**Crystals that contain germanium screened for a target shear modulus**

There are 13 crystals that contain germanium to choose from. We look for one with a shear modulus of 46.5 GPa, within 6.0 GPa. The shear modulus is calculated with PET-OMAD-S in UPET, one candidate at a time. Previous calculations provide the volume per atom for all candidates. They are listed in the following table.

| candidate | structure | volume per atom (Å³) |
|---|---|---|
| SiGeSnN4 | Cc | 11.93 |
| Si4GeC5 | P3m1 | 10.65 |
| W3Si5Ge | Cm | 13.63 |
| Ge5Pb3 | Pm | 28.24 |
| LiBe2GeSn | P4/nmm | 15.96 |
| Si3Ge4Pb | P3m1 | 23.50 |
| Nb2Ge3C5 | R3m | 12.84 |
| Si3Ge2Sn3 | R3m | 25.85 |
| Si7Ge3Sn4 | R3m | 24.22 |
| WMoSi3Ge | Amm2 | 13.70 |
| Ti3V3GaGe | R3 | 14.25 |
| Ca3GeN | Pm-3m | 21.47 |
| SiGeSn2 | C2/m | 27.56 |

For crystals that contain germanium, earlier results link two properties. A larger volume per atom mostly comes with a lower shear modulus. We pick candidates with this in mind.

First comes Ge5Pb3. The calculated shear modulus is 13.6 GPa. The last result is too low. We therefore try Si7Ge3Sn4, whose volume per atom of 24.22 Å³ is smaller. This gives 25.6 GPa. A straight line through the last two results puts the target at a volume per atom of about 17.22 Å³. Of the remaining candidates, LiBe2GeSn comes nearest, with 15.96 Å³. It gives 21.9 GPa. LiBe2GeSn did not behave as the rule of thumb predicts. Its result moved away from the target. The volume per atom is only a rough guide. We go on. We are below the target. Next is Nb2Ge3C5, with a smaller volume per atom of 12.84 Å³. Its result is 78.9 GPa. A linear estimate from the last two results points to a volume per atom near 14.61 Å³. The closest remaining candidate is Ti3V3GaGe (14.25 Å³). The result is 49.7 GPa. The result is close enough to the target. This crystal is the answer.